We calculate the bulk modulus of 11 elemental crystals one by one with MACE-MPA-0 in MACE 0.3.16 until one reaches 77.73 GPa within 10.00 GPa.

For each candidate, the volume per atom is already known from earlier calculations:

| candidate | structure | volume per atom (Å³) |
|---|---|---|
| Hf | hcp | 22.42 |
| Ag | fcc | 18.02 |
| Li | bcc | 20.17 |
| Sc | hcp | 24.32 |
| Tc | hcp | 14.67 |
| Fe | hcp | 10.06 |
| Si | Cmcm | 21.72 |
| Ge | Pm-3m | 19.93 |
| C | P4_32_12 | 5.48 |
| Sr | bcc | 54.14 |
| Sc | P6/mmm | 24.17 |

Earlier results establish a rule that holds for elemental crystals: as the volume per atom rises, the bulk modulus mostly falls. This rule steers the search.

The first candidate is Sc (hcp), and its bulk modulus comes out as 39.46 GPa. We continue with Li, whose volume per atom is smaller at 20.17 Å³, because the last result is too low. This yields 17.06 GPa. The result for Li moves away from the target, against the rule of thumb, so the volume per atom does not decide the matter on its own. Since the result is too low, the next candidate has a smaller volume per atom. We choose Tc (14.67 Å³) and obtain 292.17 GPa. From a linear estimate through the last two results, the target lies at a volume per atom of about 18.96 Å³. The closest remaining crystal, Ag (18.02 Å³), gives 82.45 GPa. The calculation for Ag gives 82.45 GPa, which meets the target. The search takes four runs.